**Finding the pressure that gives Bi (diamond) the wanted density**

At which pressure does the density of Bi (diamond) come to 7.53 g/cm³, within 0.07 g/cm³? We answer this with PBE calculations in the unnamed plane-wave code. Calculations are only available at the following settings: -2, -1, 0, 0.3, 0.7, 1.5, 3, 5, 7.5 and 10 GPa.

We start at −2 GPa, which gives 6.59 g/cm³. With the value too low at this point, the physics helps: pressure raises the density. Following that, the next setting is 0.7 GPa, which gave 7.34 g/cm³.

A linear estimate based on the last two runs gives about 1.38 GPa. The closest available choice is 1.5 GPa, which yields 7.51 g/cm³. This is close enough to the target of 7.53 g/cm³, and the search ends after three runs.